We search for the pressure at which the mean nearest-neighbour distance of TaNi2 (I4/mmm) equals 2.5415 Å within 0.0030 Å, using PBE in CP2K 2026.2. Runs can only be done at 0, 5, 10 and 15 GPa. Nothing in between is available.

The search begins at 0 GPa, with a result of 2.5939 Å. The value so far is too high. Since pressure usually brings the atoms closer together, the next run moves to 10 GPa, which gives 2.5588 Å.

A straight line through the last two runs reaches the target at about 14.9 GPa. The nearest available setting is 15 GPa, which gives 2.5412 Å. That is close enough to the target of 2.5415 Å, so the search stops here after three runs.